Finding the pressure that gives MgZnO2 (P-4m2) a chosen minimum direct gap

Calculations with HSE06@PBE, run in GPAW 26.7.0, can tell us at which pressure the minimum direct gap of MgZnO2 (P-4m2) comes to 3.85 eV, within a tolerance of 0.02 eV. These calculations start from structures that had already been relaxed, using PBEsol rather than the method applied here. Only the following settings can be computed: 0, 4, 8 and 12 GPa.

Starting at 0 GPa, the calculation returns 3.74 eV.

The first run already used a setting at one end of the available range, and its result came out too low. That leaves only settings on one side to try, so the next run uses 8 GPa. It gives 3.96 eV.

A straight line through the last two runs reaches the target at about 4.0 GPa. The nearest available setting is 4 GPa, which gives 3.85 eV.

This is close enough to the target of 3.85 eV, so the search stops after three runs.

For reference, all the runs mentioned so far are collected here in the order they were made.

| pressure (GPa) | minimum direct gap (eV) |
|---|---|
| 0 | 3.74 |
| 8 | 3.96 |
| 4 | 3.85 |